## Screening lead-doped crystals for a target substitution energy

The question here is which of 13 lead-doped crystals has a substitution energy of -0.5 eV, within 0.1 eV, where the substitution energy is calculated with MACE-MPA-0+D3(BJ) in MACE 0.3.16 one candidate at a time.

We start from the change in volume per atom of each candidate, which earlier calculations provide, as shown in the following table.

```json
[
  {"candidate": "Y2Sc3In2N7", "crystal structure": "Imm2", "defect": "Pb-doped, cell of 28 atoms", "change in volume (%)": 2.26},
  {"candidate": "BiSI", "crystal structure": "Pnma", "defect": "Pb-doped, cell of 24 atoms", "change in volume (%)": 0.21},
  {"candidate": "GaIn3P4", "crystal structure": "P-43m", "defect": "Pb-doped, cell of 32 atoms", "change in volume (%)": 2.50},
  {"candidate": "NaLiNb2O6", "crystal structure": "R3", "defect": "Pb-doped, cell of 40 atoms", "change in volume (%)": 4.63},
  {"candidate": "Sb2TeSeS", "crystal structure": "P2/m", "defect": "Pb-doped, cell of 40 atoms", "change in volume (%)": 0.76},
  {"candidate": "Ga3InSe2S2", "crystal structure": "P3m1", "defect": "Pb-doped, cell of 32 atoms", "change in volume (%)": 0.02},
  {"candidate": "In3AgP2Se2", "crystal structure": "P-4m2", "defect": "Pb-doped, cell of 32 atoms", "change in volume (%)": 1.01},
  {"candidate": "Sb2SeSI2", "crystal structure": "P2_1/m", "defect": "Pb-doped, cell of 24 atoms", "change in volume (%)": -0.07},
  {"candidate": "GaAlAs2", "crystal structure": "P3m1", "defect": "Pb-doped, cell of 48 atoms", "change in volume (%)": 1.05},
  {"candidate": "ScAl2InN4", "crystal structure": "I-4", "defect": "Pb-doped, −1% biaxial strain in the (001) plane, cell of 32 atoms", "change in volume (%)": 0.90},
  {"candidate": "GaIn3Se3S", "crystal structure": "P3m1", "defect": "Pb-doped, +3% biaxial strain in the (0001) plane, cell of 32 atoms", "change in volume (%)": 0.14},
  {"candidate": "Bi5SbSe6", "crystal structure": "P3m1", "defect": "Pb-doped, cell of 36 atoms", "change in volume (%)": 0.17},
  {"candidate": "InTe", "crystal structure": "P6_3/mmc", "defect": "Pb-doped, cell of 32 atoms", "change in volume (%)": 0.23}
]
```

The choice is guided by a pattern seen in earlier results for lead-doped crystals: a larger change in volume per atom mostly comes with a higher substitution energy. For Pb-doped ScAl2InN4, the first candidate, the calculation yields 1.9 eV. That is too high, so a crystal with a smaller change in volume per atom is next: Pb-doped Sb2SeSI2, whose change in volume per atom is -0.07 %. It gives -0.5 eV. This crystal meets the tolerance, and the search closes after two runs.